Adjusting biaxial strain in the (0001) plane in GaN (wurtzite) until the mean nearest-neighbour distance matches the target

Question for this entry: at which biaxial strain in the (0001) plane does the mean nearest-neighbour distance of GaN (wurtzite) come to 1.9579 Å (within 0.0007 Å)? I answer it with PBEsol runs in VASP. The settings open to me are 0, +1, +2 and +3 %, and nothing else.

Run 1 at +3 %: 1.9600 Å. So far the result is too high. I know that stretching a crystal usually moves its atoms apart, so the next setting to try was +1 %. It gave 1.9555 Å. The last two runs, joined by a straight line, point to about +2.1 %. The closest I can take is +2 %, which gives 1.9581 Å. Good enough: the result is within tolerance, and I made three runs in total.